Screening crystals of two elements for a chosen elastic constant C44

The question here is which of 14 crystals of two elements has an elastic constant C44 of 17.45 GPa, within 3.00 GPa. We calculate the elastic constant C44 one candidate at a time with MEAM in LAMMPS.

From earlier calculations, we already know the mean nearest-neighbour distance of each candidate:

```
candidate  structure  mean nearest-neighbour distance (Å)
AlNi       CsCl type                                2.492
Ni3Pd4          R-3m                                2.595
NiPd           P-3m1                                2.575
FeCo       CsCl type                                2.476
Co3Pd2          R-3m                                2.559
MnCo       CsCl type                                2.455
Al3Co          P-6m2                                2.565
Al4Co           R-3m                                2.584
CoPt         WC type                                2.681
AlNi            R-3m                                2.532
Li3Mg5         Im-3m                                3.016
Co3Pd          P-3m1                                2.529
Fe7Ni2         P-31m                                2.533
AlPd8         I4/mmm                                2.669
```

Earlier results give a useful rule for crystals of two elements: where the mean nearest-neighbour distance is larger, the elastic constant C44 is mostly lower. We let this guide the choice.

We begin with Fe7Ni2. The calculation gives 42.16 GPa.

The result exceeds the target, so a larger mean nearest-neighbour distance is needed. Al4Co has 2.584 Å and gives 48.61 GPa.

That went the wrong way: Al4Co took us away from the target. The mean nearest-neighbour distance is only a rough guide. Since the result is too high, we pick a crystal with a larger mean nearest-neighbour distance, namely CoPt (2.681 Å), and get 55.05 GPa.

CoPt doesn't follow the rule of thumb, since its result lies further from the target. So there is more to it than the mean nearest-neighbour distance. To bring the value down, Li3Mg5 is taken next, with a larger mean nearest-neighbour distance of 3.016 Å. It gives 18.04 GPa.

This is the one, so we stop the search here.